The Debye temperature of 13 crystals that contain titanium is not yet known. One with 374.67 K, within 20.00 K, is wanted. They are calculated one at a time with SevenNet-l3i5 in SevenNet.

For each candidate, the mean nearest-neighbour distance is already known from earlier calculations. The values follow.

| candidate | mean nearest-neighbour distance (Å) |
|---|---|
| TiCo2RuSi8 (P4/mmm) | 2.3725 |
| Ba2TiMnO6 (Fm-3m) | 2.1636 |
| ZrTi2VN4 (C2/m) | 2.0776 |
| Ba2TiRuO6 (P4/mmm) | 2.1820 |
| LaTiGe2 (Cmcm) | 2.7599 |
| TiPt3 (Cu3Au type) | 2.7940 |
| TiCoSi (half-Heusler) | 2.4007 |
| HfTiCl6 (Fm-3m) | 2.4585 |
| ZrTi2NbO8 (C222) | 2.0052 |
| TiSi4C5 (R3m) | 1.9111 |
| TiMoN (I4_1md) | 2.0722 |
| TiTaV2C4 (P2/m) | 2.1230 |
| Ti2AlRu (P4/mmm) | 2.6863 |

Earlier results for crystals that contain titanium show that a larger mean nearest-neighbour distance mostly goes with a lower Debye temperature. This guides the choice among the candidates.

The first calculation, for HfTiCl6, gives 277.66 K. The result lies below the target. Next is TiCo2RuSi8, with a smaller mean nearest-neighbour distance of 2.3725 Å. It gives 370.01 K. This crystal matches the target. The search ends after two runs.